## The density of AlGaInP3 (Cm) as a function of strain along [010] under uniaxial stress, and where it meets the target

To see at which strain along [010] under uniaxial stress AlGaInP3 (Cm) attains a density of 3.83 g/cm³, within 0.01 g/cm³, we run a sequence of calculations with PBE in Quantum ESPRESSO 7.5. The calculations are limited to a fixed set of settings, namely -4.5, -3, -1.5 and 0 %, and no values in between are available.

A first run at 0 % yields 3.73 g/cm³. The value so far is too low. Since stretching a crystal usually lowers its density, the next setting should lie on the side this indicates, and so we take −3 %, which gives 3.79 g/cm³.

The straight line through the two most recent results crosses the target close to −5.0 %. So we run at −4.5 %, the nearest setting, and get 3.83 g/cm³. This result is within the tolerance, so the search is finished.